# Tuning the mean nearest-neighbour distance of PbS (rock salt) through the share of S replaced by Se

Using SIESTA and PBEsol, we look for the share of S replaced by Se at which the calculated mean nearest-neighbour distance of PbS (rock salt) equals 2.987 Å, allowing a deviation of 0.006 Å. For this task, the runs have been set up at 0, 25, 50, 75 and 100 % and at no other settings.

We begin with a run at 0 %, which gives 2.970 Å. Run one took an extreme setting and fell short. Settings on one side are all that is left. Trying 50 % gives 3.025 Å. Fitting a straight line through the last two runs, we expect the target at about 15 %, so the next run is at 25 %, the nearest possible setting. It gives 2.998 Å. Since 0 % and 25 % are neighbouring settings and neither of their results comes within the tolerance of the target, there is nothing left to try, even though the target of 2.987 Å lies between them. We therefore record 25 %, with 2.998 Å, as the closest setting, and note that linear interpolation puts the target at about 15 %.